We want the volume per atom of Nb3Sb (Pm-3n) to equal 17.845 Å³, within 0.020 Å³. The setting we vary is the strain along [001] under uniaxial stress. Each run is a PBEsol calculation in VASP 6.6.1. Only the following settings can be chosen for a run: -2, -1, 0, +1 and +2 %.

We begin at 0 %. The first run gives 17.929 Å³. The current value is too high. Here the physics helps, since stretching a crystal usually gives it more volume. The next setting is therefore −1 %. It gives 17.835 Å³. We have hit the target within the tolerance. The search is over. We can also estimate the exact setting. Interpolating between the runs, exactly 17.845 Å³ is reached at about −0.89 %.